Finding the biaxial strain in the (001) plane that gives Ba2TiSnO6 (P4/mmm) a chosen mean nearest-neighbour distance

At which biaxial strain in the (001) plane does the mean nearest-neighbour distance of Ba2TiSnO6 (P4/mmm) reach 2.1746 Å, within 0.0020 Å? We answer this with AM05 calculations in VASP 6.6.1. Our calculations admit no settings other than -1, 0, +1 and +2 %.

We begin at -1 % and obtain 2.1545 Å. So far the value is too low. Given that stretching a crystal usually moves its atoms apart, the search turns to +1 %, where the calculation yields 2.1699 Å. Drawing a straight line through the last two results, we expect the target at about +1.6 %. The nearest setting we can use is +2 %, which yields 2.1781 Å. The target 2.1746 Å falls between the results for +1 % and +2 %, which neighbour each other among the settings. Since neither result lies within the tolerance, the search ends with +2 % as the closest setting, at 2.1781 Å. A straight line between the two results reaches the target near +1.6 %.